**Finding the biaxial strain in the (0001) plane that gives Al2SeS (P3m1) a chosen band gap**

The aim is to find the biaxial strain in the (0001) plane that brings the band gap of Al2SeS (P3m1) to 1.220 eV within 0.008 eV. We calculate this with PBE+D3(BJ) in VASP 6.6.1. We compute this quantity only at -0.8, 0, +0.8 and +1.6 %.

We start at -0.8 % and obtain 1.369 eV. The search starts at one end of the range, where the value turns out too high. The remaining settings all lie on one side, and the run with +0.8 % returns 1.264 eV.

A linear estimate from the last two runs puts the target near +1.47 %, so we run at +1.6 %, the closest available setting, and obtain 1.216 eV. The result meets the tolerance, and no further runs are needed.

For reference, the table below gives each run in chronological order.

| strain (%) | band gap (eV) |
|---|---|
| -0.8 | 1.369 |
| 0.8 | 1.264 |
| 1.6 | 1.216 |